Solution: choosing the pressure that gives ReB2 (P6_3/mmc) its wanted lattice parameter c

Problem: at which pressure does the lattice parameter c of ReB2 (P6_3/mmc) reach 7.433 Å, within 0.002 Å? Calculations with PBEsol in Quantum ESPRESSO 7.5 answer this. Runs can be done only at 0, 1.5, 3 and 6 GPa.

To begin, 0 GPa is tried, giving 7.448 Å. The value so far is too high. Since pressure usually shortens the lattice parameters, the next setting is 3 GPa, which gives 7.433 Å. Here the result meets the target of 7.433 Å within the tolerance, and the search is finished.